Target: a gap between filled and empty levels of 0.51 eV, within 0.09 eV, among 12 point defects in crystals that contain molybdenum. Calculations run one candidate at a time, with r2SCAN in VASP. Known change in volume per atom of the candidates, taken from earlier calculations:

```
candidate  crystal structure                      defect  change in volume (%)
K2MoO4                  C2/m  Ba-doped, cell of 28 atoms                 0.813
InMo3Se3              P6_3/m                    16.7% Cl                -0.205
W2MoSi6                 C222  Ta-doped, cell of 36 atoms                 0.625
NiMoO4                  P2/c  Cu-doped, cell of 24 atoms                 0.538
Mg3MoN4               Pmn2_1   P-doped, cell of 32 atoms                 4.129
NbCuWMo                F-43m  Pd-doped, cell of 32 atoms                 0.448
MoSi2                 P6_222                     5.56% P                 0.136
Zn3MoN4               Pmn2_1   O-doped, cell of 32 atoms                 0.296
ZnMoO4                  P2/c  Hg-doped, cell of 24 atoms                 5.079
CaMoO4                I4_1/a                     6.25% N                 0.810
MgZnMo2O8                 P2   V-doped, cell of 24 atoms                -1.336
WMoO6                   P4mm  Cr-doped, cell of 32 atoms                -1.278
```

Among point defects in crystals that contain molybdenum, a larger change in volume per atom has mostly gone with a larger gap between filled and empty levels in earlier results, so that guides which candidate to try. A first calculation for InMo3Se3 with 16.7% Cl gives 0.00 eV. Since the value is too low, Ba-doped K2MoO4 is tried next for its larger change in volume per atom of 0.813 %. It gives 0.33 eV. To raise the result, the next crystal has a larger change in volume per atom: P-doped Mg3MoN4, at 4.129 %. Its calculation gives 2.58 eV. Ba-doped K2MoO4 gave the closest result, 0.33 eV. By the rule guiding the search and the results so far, the wanted crystal needs its change in volume per atom between 0.813 % and 4.129 %. No untried candidate is in that window, so the search stops after three runs.